**Selecting a crystal by formation energy among crystals that contain gallium**

Question: which of the 11 crystals that contain gallium has a formation energy of -2.2147 eV/atom, within 0.0200 eV/atom? The formation energy is calculated with PBE+D3(BJ) in GPAW 26.7.0, one candidate at a time. Mean nearest-neighbour distance of the candidates, from earlier calculations:

```
candidate       structure  mean nearest-neighbour distance (Å)
GaCuSb2Te5           P3m1                                 2.89
Ga4Te3SeS2             Cm                                 2.57
Ga2In2Se3S           P3m1                                 2.54
ScGaBAs3           P6_3mc                                 2.46
AlGa3In4Se4S4          Pm                                 2.48
Ga7InSe8             P3m1                                 2.49
GaBiTeSe2             R3m                                 2.79
AlGa2P3              P3m1                                 2.37
GaInBi2              P3m1                                 2.80
MgGa2O4            spinel                                 1.99
Al2GaIn9Te3Se9       P31m                                 2.64
```

Trend for crystals that contain gallium from earlier results: larger mean nearest-neighbour distance, mostly higher formation energy. The candidates are chosen accordingly.

1. First candidate: GaBiTeSe2, with a formation energy of -0.3205 eV/atom.
2. Too high. Next candidate, smaller in mean nearest-neighbour distance: AlGa2P3 (2.37 Å), with -0.4557 eV/atom.
3. Too high, so a crystal with a smaller mean nearest-neighbour distance is next: MgGa2O4, with mean nearest-neighbour distance 1.99 Å. It gives -2.2058 eV/atom.

The result matches the target -2.2147 eV/atom, so this is the crystal looked for. The search stops after three runs.